Using SIESTA with AM05, we calculate the minimum direct gap of one candidate at a time until one of the 9 crystals of space group Cm that contain phosphorus comes within 0.05 eV of 0.53 eV.

The mean atomic mass of all candidates is known beforehand and is given in the table.

\begin{tabular}{lr}
\hline
candidate & mean atomic mass (u) \\
\hline
Al2In3BP6 & 50 \\
Al2AsP & 40 \\
Al5AsP4 & 33 \\
GaSb2AsP2 & 75 \\
GaIn2AsP2 & 73 \\
Al3GaP4 & 34 \\
Ga5AsP4 & 55 \\
Al2GaAsP2 & 43 \\
In5AsP4 & 77 \\
\hline
\end{tabular}

For crystals of space group Cm that contain phosphorus, earlier results give a useful rule: the mean atomic mass and the minimum direct gap mostly move in opposite directions, so a higher mean atomic mass points to a smaller minimum direct gap. We let this guide the search. We start with Al5AsP4. Its minimum direct gap is 1.76 eV. To bring the result down, we pick a crystal with a higher mean atomic mass, namely GaSb2AsP2 at 75 u. The calculation gives 0.52 eV. So this crystal fits the target within the tolerance, and we stop here.